Which of 10 films that contain arsenic has an electron affinity of 4.169 eV, within 0.020 eV? I calculated the electron affinity with PBEsol in the unnamed plane-wave code, one candidate at a time. Earlier calculations give the band gap of all candidates, as listed below.

```
candidate           crystal structure                    film  band gap (eV)
Al2GaInSbAs3(010)                  Cm                  10.4 Å           0.68
Al5SbAs3P(11-20)                  R3m                   4.0 Å           1.81
KAg2AsO4(100)                   I-42m                  11.8 Å           0.45
Ga2InAs3(100)                    Imm2                  10.2 Å           0.74
In5As4P(100)                      I-4                   4.8 Å           0.33
AlGa2In3As3P3(010)                 Cm                  18.3 Å           0.77
KNa2AsO4(100)                   I-42m                   5.7 Å           3.37
PaSbAs(100)                         –  9 Å, As at the surface           0.18
AlGaAg2As2I2(100)                  C2                  15.3 Å           0.57
Ga2BSbAs2(11-20)                 P3m1                   7.8 Å           0.62
```

For films that contain arsenic, earlier results indicate that a larger band gap mostly goes with a smaller value of electron affinity, and I chose the candidates with this in mind.

For the first candidate, AlGa2In3As3P3(010), the electron affinity is 4.100 eV.

Since the result is too low, the next candidate has a smaller band gap. I chose Ga2BSbAs2(11-20) (0.62 eV), which gives 4.262 eV.

The result lies above the target, so the next candidate was Ga2InAs3(100), with a larger band gap of 0.74 eV. Its result is 4.165 eV.

This crystal is the one I was looking for.